# Thickness of a film with (100) faces as a control on the band gap of SiGeN2O (P2_1)

To determine the thickness of a film with (100) faces that gives SiGeN2O (P2_1) a band gap of 4.71 eV (within 0.02 eV), I performed calculations with HSE06@PBE in GPAW 26.7.0. The crystal structures used here had previously been relaxed with LDA. Calculations are available only at the following settings: 4.8, 9.5, 14.3 and 19.1 Å.

At 9.5 Å, the starting point, the result is 4.58 eV. That is too low, but from one point alone I cannot tell which direction raises it. I therefore tried 19.1 Å and obtained 4.75 eV. The target thus lies between the results at 9.5 Å and 19.1 Å, so I tried 14.3 Å, which lies between them. It gives 4.71 eV. This lies within the tolerance of the target, so I end the search here, after three runs.